Finding the pressure that gives Sr2VFeO6 (P4/mmm) a set volume per atom

The volume per atom of Sr2VFeO6 (P4/mmm) depends on the pressure. We look for the setting that gives 11.06 Å³, within 0.04 Å³. Each run uses PBEsol in VASP 6.6.1. Our data set gives results at 0, 4, 8 and 16 GPa only.

We begin with 4 GPa. This gives 10.80 Å³. Physics points the way here: pressure lowers the volume per atom. With the value too low, we pick 0 GPa. The result is 11.04 Å³. This meets the target. At 0 GPa the value is 11.04 Å³, close enough to 11.06 Å³. The search takes two runs.